FeCoPd (I4mm): the thickness of a film with (110) faces that gives a density of states near the Fermi level of 1.180 states/eV per atom within 0.006 states/eV per atom is sought. Each run uses PBEsol in VASP 6.6.1. The grid of settings is fixed at 3.9, 5.8, 7.8 and 9.7 Å, so every run has to use one of these.

The first calculation, at 5.8 Å, returns 1.094 states/eV per atom. The value falls short of the target. A probe at 7.8 Å returns 1.093 states/eV per atom.

The result moved away from the target, so 3.9 Å, on the other side, is next: 1.179 states/eV per atom. Close enough to the target of 1.180 states/eV per atom. Search finished.